The question is at which pressure the band gap of GaInN2 (P3m1) reaches 0.48 eV, within 0.01 eV. Calculations with PBEsol in Quantum ESPRESSO 7.5 answer it. Runs are available only at 0, 3, 6 and 9 GPa.

Starting at 3 GPa, the calculation gives 0.37 eV.

The value is below the target. The direction is not yet known. A second run at 9 GPa gives 0.48 eV. This is within the tolerance of the target, so the search stops.